# Finding the share of Os replaced by Ni at which AlOs (CsCl type) reaches a target mean nearest-neighbour distance

To find the share of Os replaced by Ni at which the mean nearest-neighbour distance of AlOs (CsCl type) is 2.5850 Å, within 0.0060 Å, I ran a series of calculations with vdW-DF-C09 in SIESTA. Runs are possible only at 0, 25, 50, 75 and 100 %, so that is the set of settings to choose from.

I started at 50 % and got 2.5551 Å. The value was too low. A single run says nothing about the direction, so the second run went to 75 %, where the result was 2.5280 Å. Drawing a straight line through the last two results puts the target at roughly 22 %. The closest setting I could use was 25 %, and there the result was 2.5828 Å. Since this lies within the tolerance, the search was complete after three runs.